Among 11 films with (111) faces, we look for one with an ionisation energy of 7.0 eV, within 0.2 eV. The ionisation energy is calculated with r2SCAN using GPAW, for one candidate after another.

Each candidate's band gap has been calculated before, and the values are summarised below.

| candidate | crystal structure | film | band gap (eV) |
|---|---|---|---|
| CaCl2(111) | fluorite | 11.5 Å | 5.651 |
| Cs2SnCl6(111) | Fm-3m | 6.2 Å | 3.525 |
| Cu2O(111) | Pn-3m | 4.9 Å | 0.955 |
| Mg3P2(111) | Pn-3m | 10.4 Å | 1.762 |
| Rb2TeCl6(111) | Fm-3m | 6.1 Å | 2.946 |
| Cs2PtI6(111) | Fm-3m | 19.5 Å | 0.874 |
| Mg2Si(111) | antifluorite | 14.6 Å | 0.718 |
| SrF2(111) | fluorite | 13.2 Å | 7.224 |
| Rb2S(111) | antifluorite | 18.1 Å | 2.239 |
| Ca3Cl2F4(111) | – | 9 Å, Cl at the surface | 6.104 |
| Rb2PdCl6(111) | Fm-3m | 22.8 Å | 1.518 |

In earlier results for films with (111) faces, the band gap and the ionisation energy have mostly risen together, so that a larger band gap usually means a higher ionisation energy. We follow this pattern when choosing the next candidate.

For the first candidate, Cs2PtI6(111), the ionisation energy is 5.6 eV. As the value falls short of the target, a crystal with a larger band gap is chosen next. This is Rb2S(111), at 2.239 eV, and the result is 3.0 eV. Here the result for Rb2S(111) went the wrong way, against what the rule of thumb suggests. The band gap is therefore not all that counts. We continue with the search. As the value falls short of the target, a crystal with a larger band gap is chosen next. This is SrF2(111), at 7.224 eV, and the result is 8.1 eV. Joining the last two results with a straight line points to a band gap near 6.149 eV. The closest remaining candidate is Ca3Cl2F4(111), at 6.104 eV, which yields 9.0 eV. Contrary to the rule of thumb, Ca3Cl2F4(111) takes us further from the target. This shows that the band gap is not the only thing that matters, and we go on. Since the value is above the target, Cs2SnCl6(111) follows, its band gap of 3.525 eV being smaller. It returns 7.1 eV. This crystal therefore meets the target, and the search stops after five runs.